RbLuSe2 (R-3m): strain along [0001] under uniaxial stress required for a given minimum direct gap

The aim was to find the strain along [0001] under uniaxial stress at which the minimum direct gap of RbLuSe2 (R-3m) reached 2.60 eV, within 0.02 eV. This was determined by calculations with WC in FLEUR MaX-R8.1. Structural relaxation had been carried out earlier with a different method, PBE. At no setting other than -3, -1.5, 0, +1.5 and +3 % was a run possible.

A first calculation at 0 % yielded 2.41 eV.

The value lay below the target. Since a single run gave no direction, a second was made at -3 %, giving 2.60 eV.

This was within the tolerance, and the search ended.